**Adjustment of shear strain between [100] and [010] to reach a specified mean nearest-neighbour distance for GaInSbAs (Pm)**

A target mean nearest-neighbour distance of 2.621 Å for GaInSbAs (Pm), within 0.001 Å, is approached by varying the shear strain between [100] and [010], with each run computed using PBE in VASP. The accessible settings were limited to 0, +1.5, +3 and +4.5 %, and no intermediate values were considered.

The first run, at +1.5 %, gives 2.618 Å.

The result is too low. Since a single run does not indicate which direction to take, a further calculation at +4.5 % is made, yielding 2.611 Å.

From a straight line through the two most recent results, the target is expected at about +0.2 %. At 0 %, the nearest available setting, 2.621 Å is obtained.

The result falls within the tolerance, and the search was terminated at this point.